**Which of the crystals that contain sulfur has the wanted band gap: work so far**

This search covers 11 crystals that contain sulfur. The aim is a band gap of 1.0 eV, with a tolerance of 0.1 eV, and the band gap is computed with B3PW91 in PySCF 2.15.1 for one candidate at a time. We did not relax the structures with the same method. They had been relaxed with PBEsol before these calculations. The following table lists the mean atomic mass of each candidate, known before the search.

```
candidate    structure  mean atomic mass (u)
Hg2TeS            P3m1                 140.2
HfTiS4             I-4                  59.1
Cd3HgSeS3           Pm                  89.1
Ge2TeS              Cm                  76.2
Ba2SeS          P4/mmm                  96.4
Cd3HgS4           P3m1                  83.3
Pb2SeS          P4/mmm                 131.4
Pb4Te3S             Pm                 155.5
Cd4Te2SeS           Pm                 102.0
K2BaS2           P-3m1                  55.9
CdS        zinc blende                  72.2
```

A useful guide comes from earlier results for crystals that contain sulfur: where the mean atomic mass is higher, the band gap is mostly smaller.

A first run for Ge2TeS yields 1.3 eV. The result is above the target, which points to a crystal with a higher mean atomic mass. Next is Cd3HgS4 (83.3 u), giving 1.7 eV. This is a step away from the target. Cd3HgS4 does not follow the rule of thumb, so the mean atomic mass cannot be the whole story. Since the value is too high, we picked Cd4Te2SeS, which has a higher mean atomic mass of 102.0 u. The result is 1.2 eV. Too high. We therefore moved to a higher mean atomic mass and took Pb2SeS, with 131.4 u. It yields 1.0 eV. The result lies close enough to 1.0 eV, which makes this crystal the one we wanted. The search ended after four runs.